**Adjusting the pressure to set the lattice parameter b of NiB (Cmcm)**

We determine, through calculations with PET-OMat-S in UPET 0.3.1, the pressure at which the lattice parameter b of NiB (Cmcm) equals 7.3744 Å within 0.0030 Å. Only the settings 0, 3, 6, 9 and 12 GPa were available for the calculations, and any answer must be drawn from them.

At 0 GPa, the initial run gives 7.4126 Å.

The value so far was too high. Because pressure usually shortens the lattice parameters, the next run used 3 GPa, which gave 7.3941 Å.

A linear estimate from the last two runs points to about 6.2 GPa, so we run at 6 GPa, the closest available setting, and obtain 7.3765 Å.

This meets the target of 7.3744 Å within the tolerance, and the search stops.